**Picking a candidate from crystals that contain arsenic by mean nearest-neighbour distance**

We are looking among 9 crystals that contain arsenic for one with a mean nearest-neighbour distance of 2.62 Å, give or take 0.01 Å. Candidates are calculated one by one with PET-OMat-S in UPET. We already have the mean atomic mass for all candidates, as shown in the table.

| candidate | mean atomic mass (u) |
|---|---|
| Al4In2AsP5 (P3m1) | 47 |
| GaInSbAs (I-4m2) | 95 |
| Al4AsN3 (P-43m) | 28 |
| AlGa6As4P3 (R3m) | 60 |
| AlTlAsP (Pmm2) | 84 |
| Ga4As2PN (P-42m) | 59 |
| In4BAs2P3 (R3m) | 71 |
| AlGa2InAs4 (P-42m) | 73 |
| MnAs (Pnma) | 65 |

For crystals that contain arsenic, earlier results point to a trend: the mean atomic mass and the mean nearest-neighbour distance mostly rise together. So a higher mean atomic mass suggests a larger mean nearest-neighbour distance, and we pick accordingly.

Our first run is on MnAs, which gives 2.36 Å. The result is below target, so a higher mean atomic mass is called for. GaInSbAs has 95 u and comes out at 2.62 Å. The search is done, since this crystal is the match. Total: two runs.